Target: a density of 5.30 g/cm³ for ZnSe (zinc blende), within 0.01 g/cm³. I vary the strain along [110] under uniaxial stress and calculate with PBEsol, using Quantum ESPRESSO. I can only run the calculation at 0, +1.5, +3 and +4.5 %.

The first run, at 0 %, gives 5.38 g/cm³. Current result: too high. Because stretching a crystal usually lowers its density, the next setting is +3 %. It gives 5.32 g/cm³.

A linear estimate gives about +4.0 %. I take +4.5 %, the nearest setting, and get 5.29 g/cm³. Done. +4.5 % gives 5.29 g/cm³, close enough to 5.30 g/cm³.

Below are all runs, in the order in which I ran them.

<table>
<tr><th>strain (%)</th><th>density (g/cm³)</th></tr>
<tr><td>0</td><td>5.38</td></tr>
<tr><td>3</td><td>5.32</td></tr>
<tr><td>4.5</td><td>5.29</td></tr>
</table>